### Minimum direct gap of GaP (zinc blende) versus biaxial strain in the (001) plane: search for a target value

The aim is to find the biaxial strain in the (001) plane at which the minimum direct gap of GaP (zinc blende) reaches 1.892 eV, within 0.010 eV. Calculations with PBE in Elk are used. The underlying structures come from a prior relaxation with PBEsol. Runs can be made at 0, +0.5, +1 and +1.5 % and at no other settings.

A first run at +1 % gives 1.734 eV.
Too low, and the direction is not yet known. A probe at 0 % gives 1.896 eV.
This is within tolerance of the target, 1.892 eV, and the search ends after two runs.
Exactly 1.892 eV corresponds, by interpolation, to about +0.025 %.